## Strain along [11-20] under uniaxial stress required for a target minimum direct gap in Li2TaNbO6 (R-3)

Calculations with PBEsol in VASP are used to find the strain along [11-20] under uniaxial stress at which Li2TaNbO6 (R-3) has a minimum direct gap of 2.982 eV, within 0.004 eV. Runs are restricted to -1, 0, +1 and +2 %.

The first run, at 0 %, gives 2.972 eV. The value lies below the target. To establish the direction, a further run is made at +2 %, which gives 2.902 eV.

The last step went the wrong way, so -1 %, on the other side, is run next. It gives 2.983 eV. This lies within the tolerance of the target, and the search is stopped here.

All runs described above are listed below in the order in which they were made.

| strain (%) | minimum direct gap (eV) |
|---|---|
| 0 | 2.972 |
| 2 | 2.902 |
| -1 | 2.983 |